At which biaxial strain in the (0001) plane does the volume per atom of MgZn3O4 (P3m1) equal 11.679 Å³, within 0.020 Å³? Calculations with r2SCAN in VASP settle it. Settings are fixed in advance. They are -1.6, -0.8, 0, +0.8 and +1.6 %, and runs are possible at these only.

First run: at -0.8 %, the value is 11.769 Å³.

The value so far is too high. It is known that stretching a crystal usually gives it more volume. The next setting is therefore -1.6 %. It gives 11.668 Å³.

That is close enough to 11.679 Å³. No further runs are needed.